Using VASP with TPSS, candidates from 8 crystals that contain strontium are calculated one by one until one has an effective hole mass of 1.31 mₑ within 0.08 mₑ.

The band gap of each candidate is known from earlier calculations, as listed below.

| candidate | band gap (eV) |
|---|---|
| Sr2TiPbO6 (P4/mmm) | 0.528 |
| BaSrH4 (P4/mmm) | 1.173 |
| SrSO3 (P2_1/m) | 4.635 |
| SrZnPF (P4/nmm) | 1.005 |
| Sr2HfGeO6 (Fm-3m) | 4.409 |
| Sr2ZrHfO6 (I4/m) | 3.955 |
| SrCN2 (R-3m) | 3.597 |
| Cs2SrV4O12 (P4/mmm) | 2.617 |

Earlier results for crystals that contain strontium show that those with a larger band gap mostly have a larger effective hole mass. This guides the choice.

With SrCN2 as the starting point, the result is 0.91 mₑ. With the value too low, Sr2HfGeO6 is tried next for its larger band gap of 4.409 eV. Result: 1.14 mₑ. Since the result falls short of the target, SrSO3 follows, with a larger band gap of 4.635 eV, and yields 2.35 mₑ. Between 4.409 eV and 4.635 eV is where the band gap of the wanted crystal should lie, judging by the results so far and the rule used for the search. No untried candidate lies in that range, so the search ends without a result. The closest value, 1.14 mₑ, belongs to Sr2HfGeO6.